At which share of Se replaced by As does FeSe (NiAs type) have a lattice parameter a of 3.819 Å? A deviation of up to 0.003 Å is accepted. The search uses PBE calculations run in VASP. Only the settings 0, 6.25, 12.5 and 25 % are available for runs.

The first run is made at 12.5 %. It gives 3.811 Å.

This value is too low. One run does not show which way to go. A second run is therefore made at 25 %. It gives 3.792 Å.

By a straight line through the last two points, the target lies near 7.2 %. 6.25 % is the nearest setting available. It yields 3.824 Å.

Between 6.25 % and 12.5 % there is no further setting. Their results enclose the target of 3.819 Å. Each result is outside the tolerance. The nearest is 6.25 %. It gives 3.824 Å. The target would be reached at about 8.7 % on a straight line.